## Finding a match for a specified band gap among crystals of space group Pm

We searched among 11 crystals of space group Pm for one with a band gap of 3.0 eV, within 0.1 eV, calculating the band gap with r2SCAN in VASP for one candidate at a time. The crystal structures used in these calculations had been relaxed beforehand with LDA.

Each candidate's mean atomic mass was known beforehand and is given in the table below.

```
candidate      mean atomic mass (u)
PdPt3Si3Ge                   106.07
Na2H2SeO                      23.83
Hf5Nb3                       146.40
Al2InBP4                      37.94
MgZn2CdO4                     41.43
NiCu3Ag2Sn2                   87.81
FeCoPdPtB4                    57.44
Al3Ga2In3As8                  72.76
Al2In8SbAs3P6                 75.24
GaIn7As8                      92.05
Ta3VO10                       53.84
```

Earlier results for crystals of space group Pm show that those with a higher mean atomic mass mostly have a smaller band gap, and this trend guided the choice among the candidates.

The search started with Ta3VO10, whose band gap comes out as 1.3 eV. As the value lies below the target, the search continued with Na2H2SeO, which has a lower mean atomic mass of 23.83 u and gives 3.0 eV. Its value matches the target of 3.0 eV within the tolerance, so this is the crystal that was sought.